Using HSE03 in VASP, we calculate the minimum direct gap of one candidate at a time, looking among 9 crystals with the zinc-blende structure for one that gives 4.4 eV within 0.2 eV. The geometry of each crystal comes from an earlier relaxation with PBE, a separate method. Each candidate's mean atomic mass is known in advance and appears in the table.

```json
[
  {"candidate": "AlN", "mean atomic mass (u)": 20.5},
  {"candidate": "GaN", "mean atomic mass (u)": 41.9},
  {"candidate": "TlCl", "mean atomic mass (u)": 119.9},
  {"candidate": "CdS", "mean atomic mass (u)": 72.2},
  {"candidate": "GaAs", "mean atomic mass (u)": 72.3},
  {"candidate": "CdTe", "mean atomic mass (u)": 120.0},
  {"candidate": "SiC", "mean atomic mass (u)": 20.0},
  {"candidate": "InN", "mean atomic mass (u)": 64.4},
  {"candidate": "CdSe", "mean atomic mass (u)": 95.7}
]
```

Among crystals with the zinc-blende structure, earlier results show that the minimum direct gap is mostly smaller when the mean atomic mass is higher. This guides our choice of candidate.

To begin, we take CdSe, which gives 1.3 eV. Since the value falls short, we look for a lower mean atomic mass. GaN has 41.9 u, and its result is 2.6 eV. We are below the target, so we go to SiC, whose mean atomic mass of 20.0 u is lower. This gives 5.5 eV. A linear estimate from the last two results suggests a mean atomic mass of about 28.3 u. Among the crystals still left, AlN is nearest, at 20.5 u. Its result is 5.1 eV. The search is now finished, and it has not found the crystal we were after. From the rule behind the search and the values computed so far, the mean atomic mass should fall between 20.5 u and 41.9 u. Checking the remaining candidates shows that none of them is in this range. The nearest result came from AlN, at 5.1 eV.